Searching crystals of three elements for a wanted minimum direct gap

Which of 8 crystals of three elements has a minimum direct gap of 3.84 eV, within 0.10 eV? The minimum direct gap was calculated with r2SCAN+rVV10 in the unnamed code, one candidate at a time. Be aware that the structures were not relaxed with the same method. The relaxation was done earlier with PBEsol. Below are the candidates with their mean atomic mass, a property known in advance.

| candidate | structure | mean atomic mass (u) |
|---|---|---|
| AlIn6As7 | I-4m2 | 89 |
| Cd3SeS2 | P-3m1 | 80 |
| La3YO6 | P3m1 | 60 |
| CdPbS2 | Cm | 96 |
| Mg2As2O7 | C2/m | 28 |
| FeAsS | P2_1/c | 54 |
| LiNbO3 | P2_1/c | 30 |
| ZnPbS2 | R-3m | 84 |

Among crystals of three elements, a higher mean atomic mass has mostly gone with a smaller minimum direct gap in earlier results, and the search uses this.

The search begins with Cd3SeS2, which gives 0.95 eV. Since the value is too low, the next candidate should have a lower mean atomic mass. That is LiNbO3, at 30 u, and it yields 3.88 eV. This crystal meets the target of 3.84 eV and is the one we wanted. The search took two runs.